This memo sets out a search among 12 crystals that contain magnesium for a formation energy of −3.6048 eV/atom within 0.0700 eV/atom, calculating one candidate at a time with LDA in SIESTA 5.4.2.

Values of volume per atom from earlier calculations are available for all candidates and are given here.

| candidate | volume per atom (Å³) |
|---|---|
| MgCdGe2As4 (I-4) | 24.597 |
| Mg2In2Te2S3 (P-3m1) | 25.297 |
| MgSnSb2 (R3m) | 33.805 |
| CaMg3Se4 (Pm-3m) | 21.251 |
| SrMgS2 (P4/mmm) | 22.252 |
| LiMg2GaS4 (I-42m) | 20.932 |
| Mg3Zn2S5 (I4/mmm) | 16.499 |
| MgSnTeS (Pmn2_1) | 25.616 |
| MgCdTeS (R3m) | 27.862 |
| Mg2SnSe2O2 (Cm) | 20.356 |
| Mg2ZrHfO6 (R3) | 11.200 |
| MgHgSe2 (R3m) | 26.417 |

Past results for crystals that contain magnesium suggest that a larger volume per atom mostly means a higher formation energy, and this is used to guide the search.

1. Starting with Mg2In2Te2S3, the formation energy comes out at −0.8946 eV/atom.
2. The value exceeds the target. We therefore moved to Mg2ZrHfO6, whose volume per atom is smaller at 11.200 Å³, and obtained −3.5566 eV/atom.

This is the crystal sought, and the search ends after two runs.